This section searches for the biaxial strain in the (001) plane at which CaSe (rock salt) has a volume per atom of 25.7 Å³, within 0.1 Å³. The runs use PBEsol in GPAW 26.7.0. No values are stored for settings other than -1.2, 0, +1.2 and +2.4 %.

First, at 0 %: 25.4 Å³. It is known that stretching a crystal usually gives it more volume. With the current value too low, the next setting is +1.2 %, and it gives 25.9 Å³. Between 0 % and +1.2 %, two neighbouring settings, the results bracket 25.7 Å³, but neither is within the tolerance. +1.2 % is the nearer of the pair and gives 25.9 Å³. Drawing a straight line between the two results suggests that the target would be reached at about +0.7 %.